Which pressure gives H2SeC4N (P2_1/c) a minimum direct gap of 3.072 eV, within 0.006 eV? To find out, we ran mBEEF calculations in VASP at several settings. The crystal structures used here had been relaxed beforehand with HSE06+D3. Only the settings 0, 0.5, 1 and 1.5 GPa were available for the runs.

We begin at 0 GPa, which yields 3.151 eV. Since the value from the first run is too high and that run already used the end of the range, every remaining candidate lies on one side. The next candidate, 1 GPa, gives 3.073 eV. This is within the tolerance of the target, so the search ends here.